### On the biaxial strain in the (001) plane at which Sr3Mo2O7 (I4/mmm) attains a set mean nearest-neighbour distance

Target: a mean nearest-neighbour distance of 2.156 Å for Sr3Mo2O7 (I4/mmm), within 0.001 Å, reached by adjusting the biaxial strain in the (001) plane. Each run is an RPBE calculation in SIESTA. Calculations are possible at -2, -1, 0, +1 and +2 % and at no other setting.

First, 0 % is tried, giving 2.167 Å.
So far the result is too high. It is known that stretching a crystal usually moves its atoms apart. The next setting was therefore -2 %, which gave 2.157 Å.
The target is reached within the tolerance, and the search is stopped.